Target: electron affinity of AgGaS2 (I-42d) equal to 3.492 eV within 0.030 eV, varying thickness of a film with (110) faces. Method HSE06+D3(BJ)-ATM, code unnamed. Geometries come from an earlier relaxation with PBE. The setting can only take the values 4.1, 6.1, 8.2 and 10.2 Å.

A first run at 8.2 Å yields 3.970 eV.

The value is above target. To find the direction, a second run at 6.1 Å gives 3.745 eV.

Not far enough yet, so further along at 4.1 Å. Result: 3.494 eV.

This meets the target within the tolerance. Total: three runs.